## Finding the biaxial strain in the (0001) plane that gives SrMgSe2 (R-3m) a chosen volume per atom

This section follows a search for the biaxial strain in the (0001) plane at which the volume per atom of SrMgSe2 (R-3m) equals 24.884 Å³ within 0.050 Å³, using PBEsol+D3 in SIESTA 5.4.2. Runs exist for -1.5, -0.75, 0, +0.75 and +1.5 % and for no other settings, so the question has to be answered on this grid.

At +0.75 %, the starting point, the result is 24.687 Å³.
As stretching a crystal usually gives it more volume, and the present value is too low, the search moves towards +1.5 %. With this setting we obtain 24.916 Å³.
This agrees with the target within the tolerance, which concludes the search.
An interpolation between the runs suggests that the value would be exactly 24.884 Å³ at about +1.395 %.